We search 14 crystals that contain tungsten for one with a transverse speed of sound of 3.51 km/s, give or take 0.09 km/s, running PET-OMat-S in UPET for one candidate at a time.

Below, the table gives each candidate with its mean nearest-neighbour distance from earlier calculations.

\begin{tabular}{lr}
\hline
candidate & mean nearest-neighbour distance (Å) \\
\hline
Ti2TaWN2 (P4mm) & 2.191 \\
WMoO6 (P4/mmm) & 1.915 \\
WSi (WC type) & 2.533 \\
TaW4 (Fmmm) & 2.752 \\
Ta5W2C7 (R-3m) & 2.209 \\
CrWB8 (C2/m) & 1.840 \\
NbReW2 (P4mm) & 2.759 \\
Ta3Nb4W2Mo (Amm2) & 2.785 \\
ZrVWC2 (R3m) & 2.144 \\
TaNbWSi6 (I4mm) & 2.651 \\
Al5CuWMo (P4/mmm) & 2.678 \\
WSi2 (I4/mmm) & 2.610 \\
TaW2MoP4 (Amm2) & 2.477 \\
HfW2MoN4 (Pm) & 2.196 \\
\hline
\end{tabular}

For crystals that contain tungsten, earlier results link a larger mean nearest-neighbour distance to a lower transverse speed of sound in most cases. That guides which candidate comes next.

First candidate: WSi. Its transverse speed of sound comes out at 2.56 km/s.

The result lies below the target. Next is Ta5W2C7, whose mean nearest-neighbour distance is smaller (2.209 Å), and it yields 3.39 km/s.

A straight line through the last two results puts the target at a mean nearest-neighbour distance of about 2.162 Å. Of the candidates left, ZrVWC2 comes nearest (2.144 Å) and gives 3.50 km/s.

This crystal is the one the search looks for, so it stops here.